**Screening crystals of space group P4/mbm for a target maximum zone-centre phonon frequency without LO shift**

Search among 9 crystals of space group P4/mbm for a maximum zone-centre phonon frequency without LO shift of 247 cm⁻¹, within 40 cm⁻¹. Method: PET-OMAD-S in UPET 0.3.1, one candidate per run.

Previously calculated volumes per atom of the candidates are as follows.

| candidate | volume per atom (Å³) |
|---|---|
| Li2HCl | 13.49 |
| Li2Pb5 | 26.69 |
| ReWO6 | 13.35 |
| Na2HCl | 18.10 |
| YB2C2 | 9.96 |
| ScB2C2 | 8.87 |
| LaB2C2 | 11.45 |
| Ta3B2 | 12.39 |
| Li2Cd5 | 19.88 |

Earlier results for crystals of space group P4/mbm show that those with a larger volume per atom mostly have a lower maximum zone-centre phonon frequency without LO shift. This guides the choice of candidates. Starting with LaB2C2, the calculation gives 1285 cm⁻¹. A candidate with a larger volume per atom should bring the value down. The next one is Li2Pb5, whose volume per atom is 26.69 Å³, and it gives 245 cm⁻¹. This is the crystal that was sought. The search ends.